Screening crystals that contain calcium for a target formation energy

We look for a crystal with a formation energy of -0.9328 eV/atom, within 0.1000 eV/atom, among 9 crystals that contain calcium. Each candidate is calculated separately with r2SCAN+D3(BJ), using the unnamed plane-wave code.

The table below gives the known mean atomic mass of every candidate.

<table>
<tr><th>candidate</th><th>structure</th><th>mean atomic mass (u)</th></tr>
<tr><td>CaGaC</td><td>P4/nmm</td><td>40.6</td></tr>
<tr><td>CaCu2Sn2</td><td>C2/m</td><td>80.9</td></tr>
<tr><td>SrCa2F6</td><td>I4/mmm</td><td>31.3</td></tr>
<tr><td>Ca2TiSiO6</td><td>Fm-3m</td><td>25.2</td></tr>
<tr><td>Ca2CuBr2O2</td><td>I4/mmm</td><td>47.9</td></tr>
<tr><td>SrCaSbI</td><td>P4/mmm</td><td>94.1</td></tr>
<tr><td>Ca2TaInO6</td><td>P4/mmm</td><td>47.2</td></tr>
<tr><td>CaOs4Sb12</td><td>Im-3</td><td>133.1</td></tr>
<tr><td>CaCuAuSn2</td><td>P2/c</td><td>107.6</td></tr>
</table>

Among crystals that contain calcium, a higher mean atomic mass has mostly gone together with a higher formation energy in earlier results, and the search uses this as a guide. The first candidate is Ca2TaInO6, and its formation energy comes out as -2.7977 eV/atom. Since the last result is too low, CaCu2Sn2 is chosen next for its higher mean atomic mass of 80.9 u. The calculation gives -0.3452 eV/atom. The result lies above the target, so the next choice is Ca2CuBr2O2, with a lower mean atomic mass of 47.9 u. This gives -2.2621 eV/atom. After three runs, the search ends without a match. The results so far, taken together with the rule that guided the search, indicate that the wanted crystal should have a mean atomic mass between 47.9 u and 80.9 u. None of the untried candidates falls in that range, however. The closest result was that of CaCu2Sn2, at -0.3452 eV/atom.